At what share of In replaced by Ga does the density of AlIn5N6 (P31m) come to 5.864 g/cm³, within 0.040 g/cm³? Calculations with PBE in VASP 6.6.1 provide the answer. I could run the calculations only at the following settings: 0, 40, 60, 80 and 100 %.

The starting point was 100 %, where the value came out as 5.497 g/cm³. At the extreme setting used first, the result came out too low. This left settings on one side only, and the following run, at 60 %, gave 5.889 g/cm³. This falls within the tolerance, and the search was complete.